Using GPAW with PBE+D3(BJ), we search for the pressure at which the band gap of WSeS (R3m) equals 0.706 eV within 0.008 eV. The set of available settings is limited to 0, 1, 2 and 3 GPa.

The first calculation is made at 0 GPa and gives 0.824 eV. At the extreme setting the value is too high. With no setting further out to try, the search has to continue on the opposite side, and 2 GPa is the next candidate. Its result is 0.707 eV. With 0.707 eV at 2 GPa, the target is met, after two runs in all.